We sought the share of Se replaced by S at which the mean nearest-neighbour distance of BiSb3Te3Se3 (Cm) reaches 2.924 Å, within 0.003 Å. The mean nearest-neighbour distance was calculated with MACE-MPA-0+D3(BJ) in MACE 0.3.16. Only 0, 16.7, 66.7, 83.3 and 100 % are available as settings for the runs.

Starting at 100 %, we obtain 2.879 Å. The first run, at one end of the range of settings, gave a value below the target. All remaining settings lay on one side of it. We therefore ran 83.3 % next, which gave 2.880 Å. We went further in the same direction, to 66.7 %. This gives 2.905 Å. The target was not yet reached, so we went on to 16.7 %. It gives 2.923 Å. This is within the tolerance, and the search ends.

The table below lists all runs in the order in which they were made.

```
share replaced (%)  mean nearest-neighbour distance (Å)
100                                               2.879
83.3                                              2.880
66.7                                              2.905
16.7                                              2.923
```